The question here is what share of Te replaced by Se brings the bulk modulus of HgTe (zinc blende) to 43 GPa, to within 1 GPa. Calculations with PBE in VASP answer it. The runs are limited to the following settings: 0, 25, 50, 75 and 100 %.

First run at 0 %: 34 GPa. The value from the first run is too low, and that run used the end setting of the range. So the only settings worth trying are on the opposite side. With 50 % the result is 38 GPa. Still short of the target in the right direction, so I continued to 75 % and got 40 GPa. Right direction, not far enough yet. Going on to 100 % gives 43 GPa. That is within the tolerance, so the search stops here.